# Biaxial strain in the (110) plane and the volume per atom of Ta (bcc)

This section asks one question. What biaxial strain in the (110) plane gives Ta (bcc) a volume per atom of 18.593 Å³, within 0.040 Å³? Runs with spline MEAM in LAMMPS settle it. We can compute results at 0, +1.5, +3 and +4.5 %, and at no other setting.

We start at 0 %. The result is 18.354 Å³. A value that is too low calls for a change of setting. Since stretching a crystal usually gives it more volume, the change went toward +3 %. This gave 18.853 Å³. A linear estimate from the last two runs points to about +1.4 %. We run the closest setting, +1.5 %, and get 18.602 Å³. This is close enough to the target of 18.593 Å³. The search stops here.

Each run is listed in the table below, in sequence.

```
strain (%)  volume per atom (Å³)
0                         18.354
3                         18.853
1.5                       18.602
```